**A target maximum zone-centre phonon frequency without LO shift among crystals that contain niobium**

Our target is a maximum zone-centre phonon frequency without LO shift of 261.6 cm⁻¹, within 20.0 cm⁻¹, among 13 crystals that contain niobium. The maximum zone-centre phonon frequency without LO shift is calculated one crystal at a time with r2SCAN in VASP.

We start from known values. Earlier calculations give the following volumes per atom:

```
candidate              volume per atom (Å³)
NbW (CsCl type)                        16.8
TaNb3Sb4 (Pmm2)                        21.2
HfNbC2 (P4/mmm)                        11.9
NbRhSi (half-Heusler)                  16.9
NbGe2B (P3m1)                          17.2
TaNbW2 (F-43m)                         16.8
Nb2SbC (P6_3/mmc)                      16.0
Nb2GeC (P6_3/mmc)                      14.3
YNbO4 (P-4m2)                          11.5
Nb2N (CdI2 type)                       13.7
HfNbCN (P4/mmm)                        11.5
TaNb3Sb2As2 (Pmm2)                     19.4
TaNb3P4 (Pmm2)                         15.9
```

We can use a trend from earlier results. For crystals that contain niobium, the maximum zone-centre phonon frequency without LO shift is mostly lower where the volume per atom is larger. Our first calculation, for TaNb3P4, gives 394.7 cm⁻¹. Since the result is above the target, we pick NbGe2B, with a larger volume per atom of 17.2 Å³. Result: 538.5 cm⁻¹. The result for NbGe2B moved away from the target, against the rule of thumb, so the volume per atom is not all that counts. We carry on with the search. Since the result is above the target, we pick TaNb3Sb4, with a larger volume per atom of 21.2 Å³. Result: 233.0 cm⁻¹. Too low, so we move to a smaller volume per atom and try TaNb3Sb2As2 (19.4 Å³), which gives 252.1 cm⁻¹. That is within the tolerance, so the search is over.